Finding the strain along [001] under uniaxial stress that gives MgGeN2 (Pna2_1) the wanted transverse strain

Our goal here: a transverse strain of 0.17 % for MgGeN2 (Pna2_1), within 0.03 %, by choosing the right strain along [001] under uniaxial stress. All runs are done with PBEsol in VASP. Runs can only be done at the following settings: -1.5, -0.75, +0.75 and +1.5 %.

We start at +1.5 % and get -0.32 %. The result so far is too low. Since a crystal that is stretched in one direction usually shrinks across it, the next run uses +0.75 %, which gives -0.17 %. A straight line through the last two runs reaches the target at about -0.95 %. The nearest setting available is -0.75 %, which gives 0.17 %. This is within the tolerance of the target, so the search stops here.